At what biaxial strain in the (001) plane does SiGeO4 (Cmmm) reach a minimum direct gap of 4.914 eV, to within 0.020 eV? I run HSE06@PBE calculations in GPAW to answer that. The geometries are those relaxed with PBEsol, a separate step with another method. The available runs cover 0, +1, +2 and +3 %, with nothing in between.

The first result, at 0 %, is 5.047 eV.
The first run was made at an extreme of the available settings, and the value obtained was too high. Only the settings on one side therefore remain, and +2 % is taken next. It gives 4.784 eV.
Drawing a straight line through the last two results, I expect the target near +1.0 %. I run the nearest available setting, +1 %, and get 4.911 eV.
That is within the tolerance, and the search stops here.